# Pressure as a control on the volume per atom of Co3Ni4Pd8Pt (R3m)

For Co3Ni4Pd8Pt (R3m), the question is which pressure yields a volume per atom of 13.107 Å³ within 0.050 Å³. Calculations with EAM, carried out in LAMMPS 22 Jul 2025, provide the answer. No settings other than 0, 4, 8 and 16 GPa were considered in the runs.

The first run, at 0 GPa, gives 13.399 Å³.

The current value is too high, and the physics offers a clear guide here: pressure lowers the volume per atom. Following this, the search turns to 4 GPa, where the value is 13.119 Å³. This meets the target of 13.107 Å³ within the tolerance, which concludes the search after two runs.